At which biaxial strain in the (110) plane does CdGeP2 (I-42d) attain a band gap of 0.63 eV, to within 0.01 eV? This was determined from LDA calculations performed with VASP 6.6.1. Prior to these calculations, the geometries were relaxed with HSE06. Calculations are available only at the following settings: 0, +0.8, +1.6 and +2.4 %.

At 0 %, the calculation gives 0.69 eV. A value above the target at the limiting setting restricted the search to the settings on the opposite side. Accordingly, +0.8 % was chosen for the second run, and it gave 0.63 eV. This agrees with the target of 0.63 eV within the tolerance, and the search ends after two runs.